# Setting the mean nearest-neighbour distance of K3P (P6_3/mmc) by adjustment of thickness of a film with (0001) faces

Calculations with PBE in VASP 6.6.1 are used to find the thickness of a film with (0001) faces that brings the mean nearest-neighbour distance of K3P (P6_3/mmc) to 3.3517 Å within 0.0020 Å. Calculations are available only at the following settings: 5.1, 10.1, 15.2 and 20.3 Å.

At 20.3 Å, the initial run gives 3.3448 Å. The first run, at the extreme setting, fell short of the target. The search is thus confined to one side, and the next run, at 10.1 Å, gives 3.3673 Å. The target falls between the runs at 10.1 Å and 20.3 Å. The next run is therefore placed at 15.2 Å and gives 3.3510 Å. This meets the tolerance, and the search is complete after three runs.